## Finding the strain along [010] under uniaxial stress that gives MoPb2O5 (C2/m) a chosen effective hole mass

At which strain along [010] under uniaxial stress does the effective hole mass of MoPb2O5 (C2/m) reach 2.565 mₑ, within 0.020 mₑ? We answer this with PBE calculations in Quantum ESPRESSO. Our calculations admit no settings other than -2, -1, 0 and +1 %.

A first calculation at 0 % returns 2.441 mₑ. We are below the target but cannot yet tell which way to move, so we calculate at −2 % as well. This gives 2.192 mₑ. A straight line through the two latest runs meets the target near +1.0 %. The closest setting on offer is +1 %. It returns 2.561 mₑ. This lies within the tolerance, and the search ends after three runs.